The task is to find the biaxial strain in its plane at which WS2 (single layer) has a film height of 3.508 Å, within 0.004 Å. The runs use PBE in VASP 6.6.1. The calculations can be done at -2, -1, 0, +1 and +2 % and at no other setting.

The first run is at 0 %. It gives 3.490 Å. The result is below the target. To find the direction, a second run is made at -2 %. Result: 3.525 Å. From the last two runs, a straight line puts the target at about -1.0 %. At -1 % the value is 3.509 Å. This lies within the tolerance. The search ends.